The target is a volume per atom of 30.1 Å³, within 0.7 Å³. The candidates are 12 crystals that contain mercury. They are calculated one after the other with PBEsol in VASP 6.6.1. For guidance, here is the known mean atomic mass of each candidate:

\begin{tabular}{lrr}
\hline
candidate & structure & mean atomic mass (u) \\
\hline
MgHgO2 & Pmmn & 64.2 \\
Cd5Hg2TeS6 & R3m & 91.7 \\
ZnHg3 & Cu3Au type & 166.8 \\
ZnHgS2 & P-4m2 & 82.5 \\
MgHgSe2 & P-6m2 & 95.7 \\
Hg2SnF6 & P-62m & 70.4 \\
Ba2CdHgO4 & P4/mmm & 81.5 \\
Hg4Se3S & Pm & 133.9 \\
Cd2HgTe3 & Imm2 & 134.7 \\
MgHg3O4 & Cmmm & 86.3 \\
Cd3HgSeS3 & Pm & 89.1 \\
Zn3HgS4 & P-4m2 & 65.6 \\
\hline
\end{tabular}

We rely on a trend seen in crystals that contain mercury. There, the volume per atom is mostly larger when the mean atomic mass is higher. The trend applies only to crystals that contain mercury. First comes Hg2SnF6. The calculated volume per atom is 16.1 Å³. This is too low. The next candidate should have a higher mean atomic mass. Hg4Se3S, at 133.9 u, gives 28.1 Å³. A linear estimate from the last two results points to a mean atomic mass of about 144.5 u. The closest candidate left is Cd2HgTe3, with 134.7 u. Its result is 34.3 Å³. The range from 133.9 u to 134.7 u is where the wanted mean atomic mass should lie. That range follows from the results so far and the rule that guided the search. It contains no untried candidate. The closest result was 28.1 Å³, for Hg4Se3S. The search ends here without a match.